We search 10 crystals of space group P3m1 for an elastic constant C44 of 9.41 GPa, within 1.00 GPa, running PBEsol in VASP for one candidate at a time. For each candidate, the volume per atom from earlier calculations is listed here.

| candidate | volume per atom (Å³) |
|---|---|
| Al3CuAg | 16.004 |
| Al2Ga2SbAs3 | 24.242 |
| BaGaSiH | 19.888 |
| MgHgTe2 | 34.030 |
| MgZn2TeSe2 | 25.581 |
| NaSbTe2 | 38.113 |
| Al3GaIn2Sb6 | 30.917 |
| Hg6SeS5 | 26.083 |
| Ga2InSb3 | 30.601 |
| AlCuAgIr | 14.185 |

Among crystals of space group P3m1, a larger volume per atom has mostly gone with a lower elastic constant C44 in earlier results, and this guides which candidate we try.

For Al3CuAg, the first crystal calculated, the elastic constant C44 is 29.05 GPa. The last value is too high. A larger volume per atom points to MgZn2TeSe2, at 25.581 Å³, which gives 15.32 GPa. Following a straight line through the last two points, we look for a volume per atom near 29.703 Å³. That leads to Ga2InSb3 (30.601 Å³), with a result of 22.33 GPa. This step, to Ga2InSb3, went against the expected trend and away from the target. So the volume per atom is only part of the picture, and the search continues. Since the value is too high, the next candidate should have a larger volume per atom. We take NaSbTe2 (38.113 Å³) and find 3.22 GPa. From the last two results, a linear estimate places the target at a volume per atom of about 35.680 Å³. Among the candidates left, MgHgTe2 with 34.030 Å³ is nearest. It gives 9.84 GPa. The result is close enough to 9.41 GPa, so we have found the crystal we were after.